## The biaxial strain in the (0001) plane that gives SiGe5Sn3C9 (P31m) a chosen band gap

For SiGe5Sn3C9 (P31m), the band gap depends on biaxial strain in the (0001) plane. The aim is a value of 0.93 eV, within 0.01 eV. The calculations are done with PBEsol in VASP. The settings at which a calculation may be performed are restricted to -2, -1, 0, +1 and +2 %.

The first result is 1.12 eV. It comes from the run at 0 %. The value is too high. With one run, the direction is open. A second run at +1 % yields 1.18 eV. A linear estimate from the last two runs points to about -3.2 %. The run at -2 % is the nearest possible. Its value is 0.93 eV. This result is within the tolerance. In total the search used three runs.

All runs are collected in the table below. The order is the order of calculation.

| strain (%) | band gap (eV) |
|---|---|
| 0 | 1.12 |
| 1 | 1.18 |
| -2 | 0.93 |